Among 9 crystals of space group R3m that contain ruthenium, I looked for one with an elastic constant C11 of 455.6 GPa within 20.0 GPa, calculating the elastic constant C11 with PET-OMAD-S in UPET for one candidate at a time.

The formation energy of every candidate is known from earlier calculations and is given in the following table.

```
candidate   formation energy (eV/atom)
TiRuCN                          -0.531
CdRuAsP                          0.055
Zr2Nb2RuN5                      -1.185
AgPtRu3                          0.234
CdRuBiP                          0.018
ZrHfRu2Sb2                      -0.559
CdRuSbP                          0.061
MgRuAs2                          0.112
V2Ru3Ge2                        -0.347
```

Among crystals of space group R3m that contain ruthenium, a higher formation energy has in earlier calculations mostly gone together with a lower elastic constant C11, and I relied on this to choose the next candidate.

The search opened with V2Ru3Ge2, which yielded 354.9 GPa.

This is too low, so I turned to a crystal with a lower formation energy: ZrHfRu2Sb2, whose formation energy is -0.559 eV/atom. It gave 172.4 GPa.

The calculation for ZrHfRu2Sb2 departs from the rule of thumb, moving away from the target. Other factors besides the formation energy evidently play a role. I proceeded with the search. With the result too low, I selected Zr2Nb2RuN5, which has a lower formation energy of -1.185 eV/atom. It yielded 450.1 GPa.

This crystal is therefore the one I was looking for.